Screening crystals that contain tin for a chosen Young's modulus

Which of 11 crystals that contain tin has a Young's modulus of 259 GPa, within 8 GPa? We calculate the Young's modulus one candidate at a time with SevenNet-0 in SevenNet. Earlier calculations give the mean nearest-neighbour distance of each candidate. They are listed below.

| candidate | structure | mean nearest-neighbour distance (Å) |
|---|---|---|
| NiAu2Pd3Sn2 | Pmm2 | 2.795 |
| KTlSnF6 | P3m1 | 2.205 |
| ZrHfSnO6 | P3m1 | 2.205 |
| Si5Ge6Sn | Pmm2 | 2.439 |
| Sn2Te2SeS | C2/m | 2.751 |
| ZrGe2SnO8 | Cmmm | 1.954 |
| TiSnPb2O6 | P4/mmm | 2.162 |
| SrLa2SnO6 | P2_1/c | 2.196 |
| Nb2SnO6 | P-3m1 | 2.087 |
| SnO2 | fluorite | 2.228 |
| CdSnO3 | R32 | 2.141 |

Earlier results for crystals that contain tin show that a larger mean nearest-neighbour distance mostly goes with a lower Young's modulus. This guides the choice.

The first candidate is Nb2SnO6. Its Young's modulus comes out as 161 GPa. That falls short. A smaller mean nearest-neighbour distance should help, so we take ZrGe2SnO8 with 1.954 Å. It yields 254 GPa. This crystal is the one we were looking for.